We search 8 films with (10-10) faces for a surface energy of 0.445 J/m², within 0.090 J/m². Each candidate is calculated in turn with SevenNet-l3i5+D3(BJ) in SevenNet.

The following table gives the mean nearest-neighbour distance of every candidate. The values come from earlier calculations.

```
candidate       crystal structure    film  mean nearest-neighbour distance (Å)
Al5GaN6(10-10)               P31m   9.4 Å                               1.8515
AlN(10-10)               wurtzite   5.4 Å                               1.8035
AlP(10-10)               wurtzite  10.0 Å                               2.3249
CsCdBr3(10-10)           P6_3/mmc  13.2 Å                               2.9830
GaInS3(10-10)                 R32   5.5 Å                               2.3137
ZnO(10-10)               wurtzite   8.5 Å                               1.9243
ZnTe(10-10)                P6_3mc   8.7 Å                               2.5583
InN(10-10)               wurtzite   6.1 Å                               2.0863
```

For films with (10-10) faces, a larger mean nearest-neighbour distance mostly goes with a lower surface energy. The choice of candidate follows this. We start with AlN(10-10), which gives 2.485 J/m². Too high. Next is ZnTe(10-10), whose mean nearest-neighbour distance is larger at 2.5583 Å. The result is 0.640 J/m². The result exceeds the target. We move to CsCdBr3(10-10), with a larger mean nearest-neighbour distance of 2.9830 Å, and get 0.143 J/m². Result: none found. The search rule and the data collected place the mean nearest-neighbour distance of the wanted crystal between 2.5583 Å and 2.9830 Å. Every candidate not yet tried lies outside this range. The closest value was ZnTe(10-10)'s, at 0.640 J/m².